The aim of this part of the work was to locate the biaxial strain in the (001) plane for which the mean nearest-neighbour distance of ScAlN2 (P4/mmm) equals 2.142 Å within a tolerance of 0.002 Å. The calculations were carried out with WC in Quantum ESPRESSO. Since runs are possible only at 0, +1.2, +2.4 and +3.6 %, the answer is restricted to these values.

The search started from 0 %, which gives a value of 2.149 Å. With the first run at the edge of the range giving too high a value, the search could continue in one direction only, and the run at +2.4 % then gave 2.126 Å.

The straight line defined by the last two results crosses the target at approximately +0.7 %, so the next run was made at +1.2 %, the nearest available setting. It yields 2.142 Å. This is close enough to the target of 2.142 Å to fall within the tolerance, which ended the search.